**Finding a crystal with a given minimum direct gap among crystals that contain sodium**

Among 15 crystals that contain sodium, which one has a minimum direct gap close to 1.735 eV? We accept anything within 0.100 eV. Each run is a WC calculation in GPAW 26.7.0. Before these calculations, the crystal structures had been relaxed. The method for that was PBE.

The mean atomic mass is available for all candidates. Here are the values:

| candidate | structure | mean atomic mass (u) |
|---|---|---|
| Na5LiS6 | Amm2 | 26.19 |
| NaLiNb2O6 | R3 | 31.17 |
| Na3Sb | P6_3/mmc | 47.68 |
| Na3NbO8 | I-42m | 24.16 |
| NaZrTiBiO6 | Cm | 46.71 |
| NaBiTeSe | R3m | 109.64 |
| NaLiBi2F12 | R-3m | 42.24 |
| NaLi4Ag3S4 | P-43m | 41.88 |
| KNaSe | Pnma | 47.02 |
| BaNa2MgPNO8 | P3 | 27.18 |
| NaLiAs2F12 | R-3m | 25.48 |
| NaLaTeSe | R3m | 92.12 |
| Na2Pb6BiSbO12 | R-3 | 82.36 |
| Rb3NaLi4S4 | P-43m | 36.28 |
| NaLi4Tl3S4 | P-43m | 66.01 |

Here is a rule of thumb for crystals that contain sodium. When the mean atomic mass is higher, the minimum direct gap is mostly smaller. Earlier results support this, and we use it to choose.

We calculate NaLi4Ag3S4 first and get 0.917 eV. Below target. We go to NaLiAs2F12, with its lower mean atomic mass of 25.48 u, and get 4.844 eV. The last two results define a straight line. That line reaches the target near a mean atomic mass of 38.46 u. So we take Rb3NaLi4S4, at 36.28 u, and get 2.180 eV. Look at the window first. By our rule and the results, the mean atomic mass we want sits between 36.28 u and 41.88 u. Now look at what is left to try. Nothing untried lands between those two values. The nearest result came from Rb3NaLi4S4, with 2.180 eV.